Searching crystals that contain nickel for a target volume per atom

Task: find which of 11 crystals that contain nickel has a volume per atom of 19.0 Å³ within 0.3 Å³, calculating the volume per atom with PBE in VASP for one candidate at a time.

Candidates with their known mean atomic mass:

```
candidate             mean atomic mass (u)
ZnNi3O4 (Pm-3n)                       38.2
GaNi2Cu2Ag3 (Pmmm)                    79.7
Fe3Ni2Pt (P4/mmm)                     80.0
TiNi2Cu (Heusler)                     57.2
Zr4CoNi3Si4 (Pm)                      59.4
Ti4Co3Ni5Sn4 (P-43m)                  71.0
Co3Ni4PtSi4 (Pm)                      59.9
NiRe3 (P6_3/mmc)                     154.3
Sm2NiPtP2 (Pmc2_1)                   102.7
YZr4Ni5Sn5 (R3m)                      89.4
Tb11In9Ni4 (Cmmm)                    125.7
```

Among crystals that contain nickel, a higher mean atomic mass has mostly gone with a larger volume per atom in earlier results, and the choice follows this. Start with ZnNi3O4: 9.6 Å³. The result is too low. Sm2NiPtP2, with the higher mean atomic mass of 102.7 u, follows and gives 19.0 Å³. So this crystal is the one sought.